Target: a band gap of 5.18 eV for RbCl (rock salt), within 0.02 eV. Setting: pressure. Method: PBEsol in VASP. The available settings are limited to 0, 0.5, 1 and 2 GPa.

The search opens with a run at 0 GPa. The result is 4.89 eV. Run one used an extreme setting, and its value was too low. That leaves settings on one side only, and 0.5 GPa comes next, giving 4.98 eV.

Using a straight line through the two latest runs, the estimate is about 1.61 GPa. The nearest setting available is 2 GPa. Result: 5.19 eV. This is close enough to 5.18 eV, and the search ends.